For ScAlN2 (C2/m), the shear strain between [010] and [100] is sought at which the mean nearest-neighbour distance equals 2.0588 Å to within 0.0020 Å. The runs were made in VASP with PBEsol. The runs are limited to 0, +1.5, +3 and +4.5 %, and no other settings can be calculated.

A first run was made at 0 %, giving 2.0941 Å. The first run was made at an end of the available range, and the value obtained was too high. Only settings on one side therefore remain, and +3 % is used next. A value of 2.0732 Å is obtained. According to a straight line through the last two points, the target lies at about +5.1 %. A run at the nearest setting, +4.5 %, yielded 2.0591 Å. The value is accepted, since it falls within the tolerance of the target. The search ends after three runs.